Using PET-OMat-S in UPET 0.3.1, we look for the pressure that brings the mean nearest-neighbour distance of Fe2NiSi (F-43m) to 2.45 Å, within 0.01 Å. Any answer must be taken from the settings that can actually be run, which are 0, 5, 10, 15 and 20 GPa.

The search begins with a run at 5 GPa, giving 2.42 Å. So far the result is too low, and we know that pressure usually brings the atoms closer together. That points to 0 GPa as the next setting. It gives 2.44 Å. That is within the tolerance, and the search is complete.